## Searching crystals of space group Fm-3m for a wanted maximum zone-centre phonon frequency without LO shift

Which of these 14 crystals of space group Fm-3m has a maximum zone-centre phonon frequency without LO shift of 250.85 cm⁻¹, within 30.00 cm⁻¹? The maximum zone-centre phonon frequency without LO shift is calculated with PBE in VASP, one candidate at a time. Earlier calculations have already provided the mean nearest-neighbour distance for all candidates. They are:

```
candidate  mean nearest-neighbour distance (Å)
Ca2ZrPbO6                                2.245
Rb2PdCl6                                 2.625
Cs2GeF6                                  2.160
Cs2SnBr6                                 2.951
Sr3Hg                                    3.749
Sr2HfTiO6                                2.157
Ba2HfPbO6                                2.274
K2NbBiO6                                 2.193
MgGe2TeO6                                2.100
Cs2InAgI6                                3.242
GaPb2BiO6                                2.189
Sr6BiAsN2                                2.811
K2PtCl6                                  2.609
ZrZn3                                    2.775
```

Since earlier results for crystals of space group Fm-3m show a larger mean nearest-neighbour distance mostly going with a lower maximum zone-centre phonon frequency without LO shift, the search follows that pattern when choosing candidates.

1. First up is Ba2HfPbO6. Its maximum zone-centre phonon frequency without LO shift comes out at 725.83 cm⁻¹.
2. The result is above the target, so the next candidate should have a larger mean nearest-neighbour distance. Cs2InAgI6, with 3.242 Å, comes out at 113.98 cm⁻¹.
3. Drawing a straight line through the last two points, the target should sit near a mean nearest-neighbour distance of 3.025 Å. Cs2SnBr6 is nearest among those left, with 2.951 Å, and comes out at 195.70 cm⁻¹.
4. A straight line through the last two results puts the target at a mean nearest-neighbour distance of about 2.755 Å. Of the crystals left, ZrZn3 comes nearest (2.775 Å) and gives 202.96 cm⁻¹.
5. Since that is too low, we pick Rb2PdCl6, whose mean nearest-neighbour distance is smaller at 2.625 Å. Its result is 322.63 cm⁻¹.

No match this time. For the target (250.85 cm⁻¹), the results and the selection rule point to a mean nearest-neighbour distance somewhere between 2.625 Å and 2.775 Å, and none of the candidates left to try lies there. Closest so far: ZrZn3, with 202.96 cm⁻¹.